### GaAlN2 (P3m1): finding the biaxial strain in the (0001) plane for a given mean nearest-neighbour distance

We seek the biaxial strain in the (0001) plane at which GaAlN2 (P3m1) has a mean nearest-neighbour distance of 1.9321 Å (tolerance 0.0020 Å). The mean nearest-neighbour distance is calculated with PBE, using VASP. The runs are restricted to -2.4, -1.2, 0, +1.2 and +2.4 %, and no other settings are available.

A first calculation at 0 % yields 1.9238 Å. So far the result is too low, and stretching a crystal usually moves its atoms apart. This points to +2.4 %, where we obtain 1.9410 Å. A straight line through the last two runs reaches the target at about +1.2 %. The nearest available setting is +1.2 %, which gives 1.9325 Å. That is close enough to the target, so we stop here.